# Finding the strain along [0001] under uniaxial stress at which ZnS (P6_3mc) reaches the wanted density

Using PET-OMAD-S in UPET, I looked for the strain along [0001] under uniaxial stress that brings the density of ZnS (P6_3mc) to 4.309 g/cm³, to within 0.005 g/cm³. Keep in mind that we can run it at -4.5, -3, -1.5 and 0 %, and at no other setting.

I started at 0 %, which gave 4.208 g/cm³. The value so far is too low. Since stretching a crystal usually lowers its density, the next setting belongs on the side that corrects this, so I tried −1.5 %, which gives 4.241 g/cm³. Going by a straight line through the last two points, the target should be reached near −4.6 %. The nearest available setting, −4.5 %, gave 4.307 g/cm³. That meets the target within the tolerance, so there was no need to go further. In all, the search used three runs.